# The pressure that gives InCuSn (P4mm) a chosen lattice parameter a

The task is to find a pressure for InCuSn (P4mm). At that pressure, the lattice parameter a should be 3.1293 Å, within 0.0020 Å. Calculations with SCAN in VASP 6.6.1 answer this. The settings at which a calculation may be performed are restricted to 0, 1, 2 and 4 GPa.

The first result is 3.1525 Å. It comes from the run at 2 GPa. So far the result was too high. It is known that pressure usually shortens the lattice parameters. That pointed to 4 GPa as the next setting. The run gave 3.1300 Å. The target is met within the tolerance. That ends the search after two runs.